This search looks among 8 crystals of space group R-3m for one whose maximum zone-centre phonon frequency without LO shift is 285.62 cm⁻¹ within 5.00 cm⁻¹, calculating candidates one by one with PBEsol in SIESTA. The mean nearest-neighbour distance of each candidate is known from earlier calculations and is listed in the following table.

```json
[
  {"candidate": "Ba2PBr", "mean nearest-neighbour distance (Å)": 3.23},
  {"candidate": "Y3Sc2N5", "mean nearest-neighbour distance (Å)": 2.34},
  {"candidate": "K4SnP2", "mean nearest-neighbour distance (Å)": 2.97},
  {"candidate": "RbICl2", "mean nearest-neighbour distance (Å)": 2.80},
  {"candidate": "Au", "mean nearest-neighbour distance (Å)": 2.88},
  {"candidate": "Ba2PCl", "mean nearest-neighbour distance (Å)": 3.20},
  {"candidate": "Ba2PI", "mean nearest-neighbour distance (Å)": 3.29},
  {"candidate": "K4CdP2", "mean nearest-neighbour distance (Å)": 2.89}
]
```

For crystals of space group R-3m, earlier results indicate that the maximum zone-centre phonon frequency without LO shift is mostly lower where the mean nearest-neighbour distance is larger, and the search made use of this. The first candidate is Ba2PCl, whose maximum zone-centre phonon frequency without LO shift comes out as 226.10 cm⁻¹. Since the result lies below the target, we turn to a crystal with a smaller mean nearest-neighbour distance, namely K4SnP2 (2.97 Å), which yields 285.49 cm⁻¹. The search thus ends with this crystal as the one that was sought.